Which of these 12 crystals of four elements has a band gap of 2.58 eV, within 0.10 eV? We calculate the band gap with r2SCAN in GPAW, one candidate at a time. The structures used here had already been relaxed with another method, PBEsol. The mean atomic mass of all candidates is known beforehand and is given in the table.

| candidate | structure | mean atomic mass (u) |
|---|---|---|
| LuCuIN | P3m1 | 94.86 |
| Al2InAs2P | Cm | 58.27 |
| Al2Ga9InN12 | Cm | 40.18 |
| CdPbSeS | R3m | 107.66 |
| Cs2NaLaCl6 | Fm-3m | 64.04 |
| Sr2TiNbO6 | P4/mmm | 41.20 |
| NiPdPt2Ge4 | Pm | 105.72 |
| Al4GaInN6 | Cm | 31.38 |
| BeCd2Te2Se | P3m1 | 94.67 |
| Ga3InAs2P2 | Cm | 66.97 |
| VPbCO | P3m1 | 71.54 |
| NaHf2BiO6 | P4/mmm | 68.49 |

For crystals of four elements, earlier results give a useful rule: the mean atomic mass and the band gap mostly move in opposite directions, so a higher mean atomic mass points to a smaller band gap. We let this guide the search.

Our first calculation is for Al2InAs2P, with a result of 1.62 eV. Too low. We therefore choose Sr2TiNbO6, with a lower mean atomic mass of 41.20 u, and obtain 0.00 eV. With Sr2TiNbO6, the result moved away from the target although the mean atomic mass pointed the other way. We take this into account and go on. To bring the result up, we pick a crystal with a lower mean atomic mass, namely Al4GaInN6 at 31.38 u. The calculation gives 2.84 eV. A straight line through the last two results puts the target at a mean atomic mass of about 32.28 u. Of the candidates left, Al2Ga9InN12 comes nearest, with 40.18 u, and it gives 2.57 eV. So this crystal fits the target within the tolerance, and we stop here.